**Finding the biaxial strain in the (100) plane that gives ZnSnP2 (I-42d) a chosen mean nearest-neighbour distance**

The task is to find the biaxial strain in the (100) plane at which the mean nearest-neighbour distance of ZnSnP2 (I-42d) reaches 2.378 Å, within 0.001 Å. We answer this with PET-OMAD-S+D3(BJ) calculations in UPET. Calculations are available only at the following settings: 0, +0.8, +1.6 and +2.4 %.

The search begins with a run at +2.4 %, which gives 2.391 Å.
The current value is too high. Since stretching a crystal usually moves its atoms apart, the next setting has to lie on the side that corrects this, which is +1.6 %. It gives 2.386 Å.
Drawing a straight line through the last two results, we expect the target near +0.32 %. We run the closest available setting, 0 %, and get 2.374 Å.
A linear estimate based on the last two runs points to about +0.53 %. At +0.8 %, the closest setting available, we obtain 2.380 Å.
The search ends without a setting inside the tolerance. The target of 2.378 Å falls between the results of 0 % and +0.8 %, two neighbouring settings, but neither lands close enough. The better of them is +0.8 %, at 2.380 Å. Linear interpolation between the two results gives about +0.53 % for the target.